Working out the biaxial strain in the (001) plane needed for a given in-plane stress in GaAgTeSe (Cc)

We used VASP with PBEsol to work out which biaxial strain in the (001) plane gave GaAgTeSe (Cc) an in-plane stress of -0.96 GPa, allowing 0.10 GPa either way. Only the settings -2.4, -1.2, +1.2 and +2.4 % are admissible for the calculations.

To begin with we ran at -1.2 %, and the result was -0.66 GPa. At this point the value was too high. We knew that more stretching needs more tensile stress, so we moved to -2.4 %, which gave -1.37 GPa. In the end no setting worked. The target of -0.96 GPa lay between the results for -2.4 % and -1.2 %, which were neighbours, but neither result fell within the tolerance. The closer one was -1.2 %, with -0.66 GPa. A straight line between the two results reached the target at about -1.7 %.